Selecting from crystals that contain aluminium by elastic constant C11

The candidates are 12 crystals that contain aluminium. The goal is an elastic constant C11 of 247 GPa, within 7 GPa. Each candidate is calculated separately with PET-OMAD-S in UPET. Each candidate has a formation energy from earlier calculations. These values are collected in the following table.

| candidate | structure | formation energy (eV/atom) |
|---|---|---|
| TiTaVAl5 | P4/mmm | −0.29 |
| AlCuAg2 | P4/mmm | −0.07 |
| Al2CuAg | P-3m1 | 0.01 |
| Zr4AlSn | P-6m2 | −0.46 |
| Al2CuRu | P4/mmm | −0.53 |
| AlCuRu | half-Heusler | 0.24 |
| ScAl2N3 | P3m1 | −1.48 |
| MgAl2 | cubic Laves | 0.01 |
| Al5B2P7 | R3m | −0.31 |
| AlBSbN | R3m | −0.28 |
| Al2InSbP2 | P3m1 | −0.26 |
| AlGa3SbAs3 | P3m1 | −0.26 |

Earlier results cover crystals that contain aluminium. They show that a higher formation energy mostly comes with a lower elastic constant C11. The workflow uses this to pick candidates.

The search begins with Zr4AlSn, which gives an elastic constant C11 of 180 GPa.

The value falls short of the target. A crystal with a lower formation energy is chosen next: Al2CuRu, at −0.53 eV/atom. It gives 241 GPa.

The target of 247 GPa is met by this crystal. The search stops after two runs.